## The minimum direct gap of crystals that contain lithium and selection of a candidate with the target value

Among 10 crystals that contain lithium, the one with a minimum direct gap of 2.29 eV, within 0.10 eV, was sought. The minimum direct gap was calculated for one candidate at a time at the HSE06 level with VASP 6.6.1. Prior to these calculations, all structures were relaxed at the PBEsol level.

For each candidate, the mean atomic mass is already known and is given in the table below.

| candidate | mean atomic mass (u) |
|---|---|
| Li2TaNbO6 (P4/m) | 38.37 |
| LiTlI2 (P4/mmm) | 116.28 |
| Li2VSbO6 (R-3) | 28.26 |
| BaLiP (P-62m) | 58.41 |
| NaLiAu2Se2 (P4mm) | 96.97 |
| LiSbTe2 (P-3m1) | 95.97 |
| LiInO2 (P4_12_12) | 38.44 |
| LiCuS2 (Pnnm) | 33.65 |
| LiNbS3 (Amm2) | 39.21 |
| NaLiCl2 (P4/mmm) | 25.21 |

Among crystals that contain lithium, a higher mean atomic mass has been found in earlier results to go mostly with a smaller minimum direct gap, and the selection was guided accordingly.

The search was started with Li2VSbO6, giving 3.24 eV.

The value being above the target, the next candidate was LiNbS3, which has a higher mean atomic mass (39.21 u). It gave 1.65 eV.

According to a linear estimate, the target corresponded to a mean atomic mass of about 34.80 u. The next candidate was LiCuS2 (33.65 u), which gave 1.76 eV.

The search did not yield the wanted crystal. According to the rule followed and the results collected, its mean atomic mass should lie between 28.26 u and 33.65 u. No candidate that remains untried has a mean atomic mass in this interval. The closest result was obtained for LiCuS2, for which 1.76 eV was computed.